Which of 12 crystals of space group P3m1 has an effective hole mass of 0.367 mₑ, within 0.050 mₑ? To answer this, the effective hole mass is computed with PBEsol, using Quantum ESPRESSO 7.5, for one candidate at a time.

The following table summarizes the minimum direct gap of the candidates, as obtained in earlier calculations.

| candidate | minimum direct gap (eV) |
|---|---|
| TiSi3O8 | 4.4 |
| Zn2HgS3 | 0.6 |
| Mg2Cd2SeS3 | 1.2 |
| Al6AsP5 | 2.1 |
| CaZn2SeS2 | 1.6 |
| YGa4BN6 | 1.8 |
| BaAlGeH | 1.2 |
| Si5GeC6 | 3.0 |
| LaAlP2 | 0.9 |
| Si3GeO8 | 4.8 |
| Al2GaN3 | 2.9 |
| Al4Ga4AsP7 | 1.2 |

Earlier results for crystals of space group P3m1 indicate that the minimum direct gap and the effective hole mass mostly rise together. Candidates with a larger minimum direct gap are therefore expected to have a larger effective hole mass.

1. The first calculation is made for Zn2HgS3 and yields 0.272 mₑ.
2. The value falls short of the target. The next choice is Mg2Cd2SeS3, which has a larger minimum direct gap of 1.2 eV, and the calculation gives 0.400 mₑ.

That result is within the tolerance, so this is the crystal that was sought.